# Searching films that contain gallium for a chosen ionisation energy

The question is which of 17 films that contain gallium reaches an ionisation energy of 5.607 eV, to within 0.060 eV. Each candidate is calculated separately with MS2, using GPAW. All structures had first been relaxed with PBE. The properties were then calculated with another method.

The table below lists the band gap for each candidate. These values come from earlier calculations.

| candidate | crystal structure | film | band gap (eV) |
|---|---|---|---|
| Al4GaAs2P3(100) | Imm2 | 7.9 Å | 1.7 |
| GaPO4(100) | I-4 | 7.5 Å | 3.3 |
| Ga4As3P(010) | Cm | 10.1 Å | 1.0 |
| GaAs(110) | zinc blende | 12.2 Å | 1.1 |
| Ga2SbP(110) | Pmn2_1 | 10.7 Å | 1.1 |
| LiGaS2(110) | I-42d | 10.0 Å | 3.2 |
| GaAlP2(11-20) | P3m1 | 7.8 Å | 2.1 |
| GaInSbAs(11-20) | P3m1 | 8.7 Å | 1.1 |
| Al2GaP3(11-20) | P3m1 | 7.8 Å | 1.7 |
| AlGa2SbAs2(100) | I-4m2 | 4.2 Å | 1.2 |
| Ga2AsP(100) | Pmn2_1 | 4.0 Å | 2.1 |
| GaN(10-10) | wurtzite | 11.2 Å | 1.6 |
| AlGaPN(11-20) | R3m | 7.1 Å | 1.3 |
| AlGa2P3(010) | Imm2 | 11.7 Å | 1.4 |
| Al2GaAs2P(010) | Cm | 10.0 Å | 1.2 |
| GaInAs2(11-20) | R3m | 4.2 Å | 1.7 |
| LiGaSe2(11-20) | R3m | 10.1 Å | 1.4 |

To decide which candidate to try, we use what is known about films that contain gallium. Earlier results show that those with a larger band gap mostly have a higher ionisation energy. First, Al4GaAs2P3(100) is calculated. The result is an ionisation energy of 5.816 eV. Too high. Following the rule of thumb, we pick GaN(10-10), with a smaller band gap of 1.6 eV. The result is 5.776 eV. The value exceeds the target, so a crystal with a smaller band gap comes next. For AlGa2P3(010), with 1.4 eV, the result is 5.803 eV. For AlGa2P3(010), the value went the wrong way, contrary to the rule of thumb. This shows that the band gap is not the only factor. We continue. To lower the result, we choose a smaller band gap. The candidate Al2GaAs2P(010) (1.2 eV) gives 5.598 eV. The value is within the tolerance. This crystal is therefore the one sought, and the search ends after four runs.